Matching the band gap of ScInS2 (P6_3/mmc) to a goal through the biaxial strain in the (10-10) plane

We want to find the biaxial strain in the (10-10) plane at which ScInS2 (P6_3/mmc) has a band gap of 1.01 eV, give or take 0.01 eV. To find it, we run DD-r2SCANH+SOC calculations in the unnamed plane-wave code. Before these calculations, all structures were relaxed with HSE06. The available settings are limited to -1, -0.5, 0, +0.5 and +1 %.

We start at 0 % and get 1.08 eV. Since the value is too high and one run shows no direction, we add a run at +0.5 %. It comes out at 1.11 eV.

From a straight line through the previous two runs, the estimate is about -1.17 %. The next run is at -1 %, as near to it as we can get, giving 1.01 eV. This lies within the tolerance around the target of 1.01 eV, and the search stops after three runs.

All the runs from this section are collected in the following table, in the order in which they were done.

```
strain (%)  band gap (eV)
0                    1.08
0.5                  1.11
-1                   1.01
```